# The effective electron mass across crystals of space group P4mm and the search for a target value

Which of 11 crystals of space group P4mm reaches an effective electron mass of 0.41 mₑ within 0.02 mₑ? We answer this by calculating each candidate in turn with r2SCAN in VASP. Earlier calculations give the band gap of each candidate, as the table lists.

```
candidate	band gap (eV)
HfSnPb2O6	2.9
Rb2Mg2SbP	1.5
Sr2HfTiO6	3.0
LaAg2BiSe2O2	0.7
SnPbI2F2	2.1
YSc2InN4	0.8
NaZr2BiO6	3.3
PbZrO3	2.6
MgHfO3	2.6
K2Mg2SbP	1.7
BaCd2AsP	0.7
```

The search draws on earlier results for crystals of space group P4mm, in which the effective electron mass is mostly larger where the band gap is larger.

The first candidate is LaAg2BiSe2O2, and its effective electron mass comes out as 0.19 mₑ.

The value falls short, so we move to Rb2Mg2SbP, with a larger band gap of 1.5 eV. It returns 0.21 mₑ.

The result falls short of the target. We therefore pick SnPbI2F2, whose band gap is larger at 2.1 eV, and obtain 0.39 mₑ.

This crystal is the one the search looks for, so it ends here.